# Setting the biaxial strain in the (010) plane to obtain a target in-plane stress for SrHfRu4Si4 (C2/m)

We want to know the biaxial strain in the (010) plane for which the in-plane stress of SrHfRu4Si4 (C2/m) comes to −2.032 GPa within 0.400 GPa. Calculations with PET-MAD-S 1.6, carried out in UPET, will tell us. The set of possible settings is fixed: runs can be made at -1.6, -0.8, +0.8 and +1.6 %, but not at any other value.

At −1.6 %, where we start, the calculation gives −4.237 GPa. Since the value is too low and more stretching needs more tensile stress, there is no need to test settings on the other side. The next run, at −0.8 %, produces −2.137 GPa. The value −2.137 GPa at −0.8 % meets the target, so we stop here, having made two runs.